Which of 12 crystals that contain aluminium has an effective hole mass of 0.20 mₑ, within 0.04 mₑ? Runs with PBE+D3(BJ) in VASP test one candidate at a time. The band gap of every candidate is known from earlier calculations:

<table>
<tr><th>candidate</th><th>structure</th><th>band gap (eV)</th></tr>
<tr><td>AlGa3Te2SeS</td><td>P3m1</td><td>0.6</td></tr>
<tr><td>Al8Te3Se3S2</td><td>P3m1</td><td>0.7</td></tr>
<tr><td>Al3Ga5Te8</td><td>P3m1</td><td>0.3</td></tr>
<tr><td>Al6PN5</td><td>P-6m2</td><td>1.2</td></tr>
<tr><td>MgAl2S4</td><td>R-3m</td><td>2.1</td></tr>
<tr><td>ZnAl2P2I2</td><td>Fmm2</td><td>0.8</td></tr>
<tr><td>Al2PBrCl2</td><td>P2/m</td><td>1.9</td></tr>
<tr><td>AlGaIn2Te4</td><td>P3m1</td><td>0.5</td></tr>
<tr><td>Al2Ga2In4Se5S3</td><td>Pm</td><td>0.9</td></tr>
<tr><td>AlS</td><td>P6_3mc</td><td>1.4</td></tr>
<tr><td>GaAlP2</td><td>P3m1</td><td>1.5</td></tr>
<tr><td>Al5GaTl6Se9S3</td><td>P31m</td><td>0.5</td></tr>
</table>

Earlier data on crystals that contain aluminium: band gap and effective hole mass mostly rise together. So a larger band gap points to a larger effective hole mass. This guides the selection.

Run 1 is for GaAlP2. It gives 0.33 mₑ. Above the target. Next candidate: Al6PN5, with a smaller band gap of 1.2 eV. Result: 1.60 mₑ. Al6PN5 moved the value away from the target, against the rule of thumb. The band gap alone does not decide the result. The search continues. A smaller band gap should bring the value down, so Al3Ga5Te8 is chosen, with 0.3 eV. Its result is 0.22 mₑ. This crystal is the one sought. The search ends.